The question is which of 13 crystals that contain molybdenum has a formation energy of -1.223 eV/atom, within 0.090 eV/atom. The formation energy is calculated with PBEsol in Quantum ESPRESSO, one candidate at a time.

Earlier calculations give the following mean nearest-neighbour distances for the candidates:

| candidate | structure | mean nearest-neighbour distance (Å) |
|---|---|---|
| Mg2MoN2F | P-6m2 | 2.0026 |
| Zr2WMo3N6 | P3m1 | 2.1783 |
| NbV8MoSi6 | I-42m | 2.4335 |
| TaWMo3N5 | P3m1 | 2.1617 |
| TiMoPb2O6 | P4/mmm | 2.1125 |
| ZrWMoO8 | Cm | 1.8027 |
| TaW4Mo3 | Cmmm | 2.7141 |
| Sr2CaMoO6 | Fm-3m | 2.1326 |
| TaW2Mo | P4mm | 2.7370 |
| TiNbVMoSi4 | Pmm2 | 2.5562 |
| TiMoN2 | P312 | 2.1311 |
| WMo2N | P6_3/mmc | 2.2925 |
| MoS2O9 | Cmmm | 1.6797 |

For crystals that contain molybdenum, previous results suggest that the mean nearest-neighbour distance and the formation energy tend to rise together. So a candidate with a larger mean nearest-neighbour distance is likely to have a higher formation energy as well. The calculation for TiMoPb2O6, the first candidate, gives -2.011 eV/atom. To bring the value up, the next candidate needs a larger mean nearest-neighbour distance. That is NbV8MoSi6, with 2.4335 Å, which gives -0.579 eV/atom. A straight line through the last two results puts the target at a mean nearest-neighbour distance of about 2.2891 Å. Of the remaining candidates, WMo2N comes nearest (2.2925 Å), and it gives -0.083 eV/atom. With WMo2N the value went the wrong way, which shows that the mean nearest-neighbour distance is not the only factor. We are above the target, so I chose TiMoN2, which has a smaller mean nearest-neighbour distance (2.1311 Å). The calculation gives -1.214 eV/atom. So this crystal is the one, found after four runs.